# Determination of the pressure that sets the mean nearest-neighbour distance of Al (fcc)

At which pressure does the mean nearest-neighbour distance of Al (fcc) come to 2.8096 Å, to within 0.0070 Å? Calculations with PBEsol in SIESTA are used to find out. Runs are limited to 0, 4, 8, 12 and 16 GPa.

The search starts at 0 GPa, with a result of 2.8329 Å. The current result is too high. Since pressure usually brings the atoms closer together, the next run uses 8 GPa, on the side this indicates. It gives 2.7649 Å.

The linear estimate is 2.7 GPa. The next run is therefore at 4 GPa, and it gives 2.7957 Å. No setting satisfies the tolerance. The neighbouring settings 0 GPa and 4 GPa bracket the target of 2.8096 Å, and of these 4 GPa comes closest, with 2.7957 Å. Interpolating linearly between them places 2.8096 Å at about 2.5 GPa.